**Finding the biaxial strain in the (0001) plane that gives TiMoN2 (P-6m2) a chosen volume per atom**

Let me now determine at which biaxial strain in the (0001) plane the volume per atom of TiMoN2 (P-6m2) equals 9.831 Å³ to within 0.007 Å³. I calculate it with r2SCAN, running VASP 6.6.1. Keep in mind that the only settings I am able to compute are -1.5, -1, -0.5 and 0 %.

The first run, at 0 %, gives 9.880 Å³.

Since the value is too high and stretching a crystal usually gives it more volume, I shift to -0.5 %. The result there is 9.832 Å³.

This is near enough to 9.831 Å³, and the search is finished.